This search asks which strain along [0001] under uniaxial stress gives WMoSe3S (P3m1) a band gap of 0.786 eV, with a tolerance of 0.010 eV. The answer comes from a series of calculations with rev-vdW-DF2 in VASP 6.6.1. Only -3, -1.5, 0, +1.5 and +3 % are available as settings for the runs, and any answer must be chosen from among them.

A first run at -3 % gives us 0.634 eV.
Since the first run sat at the edge of the available settings and its value was too low, all remaining candidates lie on one side. Of these, -1.5 % comes next, and it gives 0.714 eV.
A straight line through the last two runs reaches the target at about -0.1 %. The nearest setting available is 0 %, and it gives 0.784 eV.
This is close enough to 0.786 eV to count as a match, so no further runs are needed. In total we made three runs.